Which of 8 crystals of space group P6_3/mmc that contain tellurium has a density of 4.14 g/cm³, within 0.07 g/cm³? The density is calculated with r2SCAN in the unnamed plane-wave code, one candidate at a time. Each candidate's mean atomic mass is known beforehand and listed below.

\begin{tabular}{lr}
\hline
candidate & mean atomic mass (u) \\
\hline
RbBiTe2 & 137 \\
Cs2Te & 131 \\
RbAuTe2 & 134 \\
Na2Te & 58 \\
GaInTe3 & 113 \\
RbYTe2 & 107 \\
NaLiTe2 & 71 \\
RbGaTe2 & 103 \\
\hline
\end{tabular}

Earlier results for crystals of space group P6_3/mmc that contain tellurium show that a higher mean atomic mass mostly goes with a higher density. This guides the choice among the candidates.

First candidate: RbAuTe2, giving 6.66 g/cm³.

Too high. Next is Na2Te, whose mean atomic mass is lower at 58 u, giving 3.46 g/cm³.

A linear estimate from the last two results places the target near a mean atomic mass of 74 u. The closest remaining candidate is NaLiTe2, at 71 u, giving 4.12 g/cm³.

The result is within the tolerance, and this crystal is the one sought.